Films that contain titanium with a given work function

Which of 9 films that contain titanium has a work function of 4.191 eV, within 0.050 eV? The work function is calculated for one candidate at a time with PBEsol in VASP.

The mean nearest-neighbour distance of each candidate, known from earlier calculations, is listed below.

| candidate | crystal structure | film | mean nearest-neighbour distance (Å) |
|---|---|---|---|
| TiAlCo(001) | – | 8 Å, Ti at the surface | 2.51 |
| TiPdSi2(100) | P2_1/m | 9.7 Å | 2.44 |
| Ti2N(001) | I4_1/amd | 4.4 Å | 2.08 |
| TiTaC2(11-20) | R-3m | 9.3 Å | 2.12 |
| Ti2TaW3(11-20) | P3m1 | 6.7 Å | 2.67 |
| TiAl3CuPt(010) | Amm2 | 3.7 Å | 2.52 |
| ZrTi4N5(001) | Immm | 15.2 Å | 2.06 |
| Ti2HgSn(110) | Pmmm | 4.8 Å | 2.70 |
| TiAl5AgW2(010) | Fmm2 | 13.5 Å | 2.62 |

Candidates are selected according to a trend among films that contain titanium: earlier results show that a larger mean nearest-neighbour distance mostly goes with a larger work function. The first calculation, of Ti2TaW3(11-20), yields 4.786 eV. Too high, so the search turns to a smaller mean nearest-neighbour distance, choosing TiPdSi2(100) (2.44 Å), which gives 4.600 eV. The value is too high. Ti2N(001) is calculated next, because its mean nearest-neighbour distance of 2.08 Å is smaller. The result is 3.370 eV. Too low, so the search turns to a larger mean nearest-neighbour distance, choosing TiTaC2(11-20) (2.12 Å), which gives 4.072 eV. No untried candidate has a mean nearest-neighbour distance between 2.12 Å and 2.44 Å, the interval in which the sought crystal is expected to lie according to the results so far and the rule guiding the search. The search therefore closed with TiTaC2(11-20) as the closest case, at 4.072 eV.